The task is to find which of 14 films with (11-20) faces has an electron affinity of 3.6 eV, within 0.1 eV. The electron affinity is computed with rVV10 in VASP 6.6.1, one candidate at a time. Structural relaxation was done separately, with PBEsol, ahead of the calculations reported here.

For each candidate we already have the band gap from previous calculations, as listed here:

```
candidate         crystal structure                    film  band gap (eV)
CuCl(11-20)                wurtzite                   7.5 Å          1.345
In2SbP(11-20)                     –  9 Å, Sb at the surface          0.832
GaAuTeSe(11-20)                 R3m                   8.6 Å          0.805
YAlInN3(11-20)                 P3m1                   9.7 Å          0.471
Li2SnN2(11-20)                P-3m1                   9.8 Å          0.765
In2CS(11-20)                   P3m1                   7.6 Å          0.438
MgS2(11-20)                    R-3m                   7.9 Å          1.191
Al2O3(11-20)                    R3m                   9.1 Å          3.219
Zn3Hg2S5(11-20)                 R3m                   7.8 Å          1.436
RbLaS2(11-20)                  R-3m                   8.5 Å          2.472
ZnPbPN(11-20)                  P3m1                   3.8 Å          0.494
LiTaO3(11-20)                   R3c                  10.3 Å          3.471
In4BiSbP2(11-20)                  –  9 Å, Bi at the surface          0.767
BaPbS2(11-20)                  R-3m                   8.7 Å          1.869
```

In earlier results for films with (11-20) faces, candidates with a larger band gap mostly showed a smaller electron affinity. That trend guides the selection here. Run 1: RbLaS2(11-20), giving 2.0 eV. The result falls short, so we pick YAlInN3(11-20), with a smaller band gap of 0.471 eV. Its result is 3.5 eV. This is close enough to the target, and the search among the candidates ends here after two runs.